At which share of Ge replaced by Si does Ge (diamond) reach a maximum zone-centre vibration frequency of 410 cm⁻¹, within 6 cm⁻¹? We settle this with PBEsol calculations done in VASP. Only the settings 0, 25, 50, 75 and 100 % are available for runs.

At 100 %, the starting point, the result is 508 cm⁻¹.

The first run already used the setting at the end of the range, and its value came out too high. Only settings on one side remain, so the next run used 75 %, which gave 486 cm⁻¹.

The direction was right, but the step was too short. At 50 %, further along, the result is 406 cm⁻¹.

That meets the target of 410 cm⁻¹ within the tolerance, which ends the search after three runs.